## KI (rock salt): finding the isotropic strain for a given band gap

Question: at which isotropic strain does the band gap of KI (rock salt) reach 3.92 eV, within 0.01 eV? Calculations with PBE in the unnamed plane-wave code answer it. The calculations can be done at -3, -2.5, -2, -1.5, -1, -0.5, 0, +0.5, +1.5, +2, +2.5 and +3 % and at no other setting.

The search begins at 0 %, with a result of 3.86 eV.

A second run is needed to find the direction, since the value is too low. At +2 % it gives 3.73 eV.

By a linear estimate the target lies near -0.92 %. The nearest setting available is -1 %. Result: 3.92 eV.

The result is close enough to the target 3.92 eV. No further run is needed.